### Finding the pressure at which CuRuWMo (Pmm2) reaches a given mean nearest-neighbour distance

At which pressure does the mean nearest-neighbour distance of CuRuWMo (Pmm2) reach 2.666 Å, within 0.001 Å? Calculations with r2SCAN in VASP 6.6.1 answer this. Runs are available only at 0, 2.5, 5, 7.5 and 10 GPa.

The run at 0 GPa comes first and gives 2.674 Å.

So far the result is too high, and pressure usually brings the atoms closer together. The search therefore moves to 5 GPa, with 2.659 Å.

A linear estimate from the last two runs puts the target at about 2.7 GPa, so we run the closest setting, 2.5 GPa, and get 2.666 Å.

This lies close enough to the target of 2.666 Å, and the search is complete after three runs.